For SiC (R3m), the aim was to find the biaxial strain in the (0001) plane at which the mean nearest-neighbour distance reaches 1.869 Å, to within 0.001 Å. The calculations were made with PBEsol in VASP. Please keep in mind that the runs are restricted to -1.2, 0, +1.2 and +2.4 %.

I began at 0 %, which gave 1.886 Å.

It is known that stretching a crystal usually moves its atoms apart. As the value was too high, the next run used -1.2 %, and the result was 1.869 Å.

As this is within the tolerance, no further runs were needed. The search took two runs in total.